Among 15 crystals of space group P2_1/c that contain oxygen, we seek a band gap of 4.09 eV, within 0.30 eV. Each trial is one SCAN calculation in VASP 6.6.1. All crystal structures had first been relaxed with r2SCAN.

Known beforehand is the mean atomic mass of every candidate:

| candidate | mean atomic mass (u) |
|---|---|
| NaHSO4 | 17.15 |
| ZrGeO4 | 37.98 |
| ZrHfO4 | 55.62 |
| GeSnO4 | 42.56 |
| V2O5 | 25.98 |
| Ca2MgWO6 | 38.43 |
| Sb2O5 | 46.22 |
| VTeO4 | 40.42 |
| Li2SO4 | 15.71 |
| Ba2Bi2O5 | 85.85 |
| TiGeO4 | 30.75 |
| IrRuO4 | 59.55 |
| NaHSeO4 | 23.85 |
| CaMg2WO6 | 36.85 |
| TaPO | 75.97 |

Earlier results for crystals of space group P2_1/c that contain oxygen show mean atomic mass and band gap mostly moving in opposite directions: a higher mean atomic mass, a smaller band gap. The next candidate is chosen accordingly.

First, Ca2MgWO6. Its band gap comes out as 3.66 eV.

Since the value is too low, CaMg2WO6 follows, its mean atomic mass being lower at 36.85 u. It yields 3.30 eV.

The value for CaMg2WO6 is further off than before, against the rule of thumb. Mean atomic mass is not all that matters, and the search continues. To bring the value up, we choose a lower mean atomic mass. TiGeO4 has 30.75 u and gives 1.90 eV.

TiGeO4 goes the wrong way, contrary to the rule of thumb. So mean atomic mass is not the whole story. We go on. To bring the value up, we choose a lower mean atomic mass. Li2SO4 has 15.71 u and gives 6.81 eV.

By a straight line through the last two points, the target needs a mean atomic mass near 24.04 u. NaHSeO4, with 23.85 u, is closest among the rest and yields 4.23 eV.

The search ends here: this crystal is the one sought, after five runs.